Among 13 sheets that contain gallium, the aim is a band gap of 1.09 eV (tolerance 0.07 eV). Candidates are calculated one by one using PBE+D3 in VASP. For each candidate, the mean nearest-neighbour distance is known from earlier calculations and is listed below.

| candidate | form | mean nearest-neighbour distance (Å) |
|---|---|---|
| GaCuTe2 | single layer | 2.5103 |
| AlGa5Se3S3 | single layer | 2.3788 |
| GaInTe2 | single layer | 2.7028 |
| Al5GaSe3S3 | single layer | 2.3591 |
| Ga2TeSe | single layer | 2.5192 |
| AlGaSeS | single layer | 2.3873 |
| LiGaTe2 | single layer | 2.6998 |
| Ga2TeS | single layer | 2.4849 |
| NaGaTe2 | single layer | 2.8967 |
| GaTlTe2 | single layer | 2.7294 |
| GaInSe2 | parallel, Se over Se | 2.5763 |
| GaInS2 | turned 180°, S over S | 2.4480 |
| Ga6Te3Se2S | single layer | 2.5008 |

Guided by earlier results for sheets that contain gallium, in which the band gap is mostly smaller where the mean nearest-neighbour distance is larger, the search proceeds accordingly.

We start with GaTlTe2, which gives 0.54 eV.

To raise the result, the search moves to a smaller mean nearest-neighbour distance with GaInSe2 (2.5763 Å), which gives 1.12 eV.

With the target of 1.09 eV met, this crystal is the one sought, found after two runs.